## ZrCl4 (P2/c): biaxial strain in the (010) plane required for a target volume per atom

The task is to find the biaxial strain in the (010) plane that brings the volume per atom of ZrCl4 (P2/c) to 27.50 Å³, within 0.04 Å³, with PBE+D3(BJ) calculations in GPAW. No settings other than -0.75, 0, +0.75 and +1.5 % were accessible to the calculations.

At 0 %, the first run yields 27.24 Å³. Since stretching a crystal usually gives it more volume and the present value is too low, +1.5 % is the natural next setting. It yields 27.77 Å³. A linear estimate from the last two runs puts the target near +0.74 %. The closest setting available is +0.75 %, which gives 27.50 Å³. The search thus ends after three runs, the target of 27.50 Å³ being met within the tolerance.